## Finding the biaxial strain in the (0001) plane that gives LaPt2B (P6_222) the wanted volume per atom

The goal is a volume per atom of 18.14 Å³, within 0.02 Å³, for LaPt2B (P6_222). The setting to adjust is the biaxial strain in the (0001) plane, and each run uses PBE in SIESTA. Runs can only be set up at the following settings: 0, +1.5, +3 and +4.5 %.

The search begins at +3 %, which gives 18.31 Å³. So far the result is too high, and it is known that stretching a crystal usually gives it more volume. The search therefore continues with 0 % and obtains 17.99 Å³. Drawing a straight line through the last two results gives an estimate of about +1.4 %. We run at +1.5 %, the nearest available setting, and get 18.13 Å³. Since this is within the tolerance, no further runs are needed. In total the search took three runs.